### Locating the wanted density among crystals of four elements

Task: find which of 11 crystals of four elements has a density of 6.942 g/cm³, within 0.200 g/cm³. The density is calculated for one candidate at a time with r2SCAN+D3(BJ) in the unnamed code. The following table gives the mean atomic mass of every candidate, known in advance.

```
candidate,structure,mean atomic mass (u)
ZnCu2GeTe4,I-4,96.94
Y2Bi2AsCl,P3m1,117.69
BeCu2GeSe4,I-4,65.58
Zn3AlInO6,R3m,39.45
La2MgHfO6,R-3,57.66
Ga2Tl2Se3S,P3m1,102.15
LiH3CO3,Pna2_1,8.75
YSc2Ga2N5,Imm2,38.83
VW3Te4S4,Pm,103.43
Cu2ZnSnSe4,I-4,78.38
AlPSe2S2,C2,46.67
```

Within crystals of four elements, candidates with a higher mean atomic mass have mostly shown a higher density in earlier results, which directs the selection.

1. Run 1: VW3Te4S4, giving 7.795 g/cm³.
2. This is too high, so the next candidate has a lower mean atomic mass: Cu2ZnSnSe4, with 78.38 u. It gives 5.734 g/cm³.
3. From a straight line through the last two runs, the target lies near a mean atomic mass of 93.06 u. ZnCu2GeTe4 (96.94 u) is nearest among the rest and gives 6.035 g/cm³.
4. This is too low, so the next candidate has a higher mean atomic mass: Ga2Tl2Se3S, with 102.15 u. It gives 6.284 g/cm³.

After four runs, the search stops with no crystal found. The results and the guiding rule place the required mean atomic mass between 102.15 u and 103.43 u. None of the remaining candidates lies there, and the nearest value obtained is 6.284 g/cm³, for Ga2Tl2Se3S.